**A screen of films with (10-11) faces for a desired work function**

Which of 12 films with (10-11) faces reaches a work function of 3.727 eV, within 0.060 eV? To answer this, the work function is calculated with PBE in VASP, one candidate after another.

Previous calculations supply the mean nearest-neighbour distance of all candidates considered here, which are listed in the following table.

| candidate | crystal structure | film | mean nearest-neighbour distance (Å) |
|---|---|---|---|
| NaIn2(10-11) | P6/mmm | 13.8 Å | 3.123 |
| AlAg(10-11) | R-3m | 7.7 Å | 2.691 |
| In(10-11) | – | 12 Å, In at the surface | 3.263 |
| Mg2Ni7S6(10-11) | – | 12 Å, Mg at the surface | 2.261 |
| In2Sb3(10-11) | P-3m1 | 10.7 Å | 2.991 |
| Al2Ni7S6(10-11) | – | 12 Å, Al at the surface | 2.238 |
| RhRu2(10-11) | CdI2 type | 11.0 Å | 2.606 |
| Ag2Au(10-11) | CdI2 type | 7.2 Å | 2.906 |
| Pt3Te4(10-11) | R-3m | 10.3 Å | 2.628 |
| Hf2P2S(10-11) | P-3m1 | 12.4 Å | 2.466 |
| Te(10-11) | P3_121 | 8.4 Å | 2.745 |
| PdIr(10-11) | R-3m | 9.5 Å | 2.675 |

For films with (10-11) faces, earlier results indicate that a larger mean nearest-neighbour distance mostly comes with a smaller work function. This relation is used to direct the search.

The first candidate is Pt3Te4(10-11), and its work function is calculated to be 4.831 eV. Because the value exceeds the target, In(10-11) is tried next, since its mean nearest-neighbour distance of 3.263 Å is larger. It returns 3.737 eV. The search therefore ends with this crystal, which matches the target of 3.727 eV after two runs.